We search 9 crystals that contain indium for a volume per atom of 13.961 Å³, within 0.600 Å³, and calculate the volume per atom for one candidate at a time with SevenNet-0 in SevenNet 0.13.0. The following table gives the mean atomic mass for each candidate, which is known before the search.

```
candidate	structure	mean atomic mass (u)
ScInCu2O4	P312	43.86
Al2In3BN6	Cm	41.11
In6Au2Sn	P-3m1	133.51
Sc3In2N5	R-3m	43.45
In2Cd3O6	R3m	60.26
Li6In5Sn	P3m1	61.20
Ba3In2Sb4	C2/m	125.41
In5BN6	P3m1	55.75
InHg	R-3m	157.70
```

For crystals that contain indium, earlier results link a higher mean atomic mass to a larger volume per atom in most cases, and this guides the choice. Our first calculation treats Ba3In2Sb4 and gives a volume per atom of 37.089 Å³. Because the result is too high, we move to a lower mean atomic mass and choose Al2In3BN6 (41.11 u). Its result is 12.356 Å³. We fit a straight line to the last two results and obtain a mean atomic mass of about 46.58 u for the target. The closest remaining candidate, ScInCu2O4 with 43.86 u, gives 13.676 Å³. This matches 13.961 Å³ within the tolerance, so the search ends here after three runs.